## A search over the strain along [0001] under uniaxial stress for a wanted volume per atom of Mg2Cd2HgS5 (R3m)

Target: a volume per atom of 23.89 Å³ for Mg2Cd2HgS5 (R3m), within 0.01 Å³, reached by adjusting the strain along [0001] under uniaxial stress. Method: PBEsol, in VASP. Within this protocol, a run can be made at each of -2.25, -1.5, -0.75 and 0 %, and at no setting outside this list.

Starting at −2.25 %, the result is 23.81 Å³. Because stretching a crystal usually gives it more volume, a result that is too low tells us which side to search next. The protocol takes −0.75 % and obtains 23.96 Å³. Assuming a straight-line dependence through the last two runs, the target would be met at about −1.45 %. At −1.5 %, the nearest available setting, the result is 23.89 Å³. That is within the tolerance, and no further run is needed.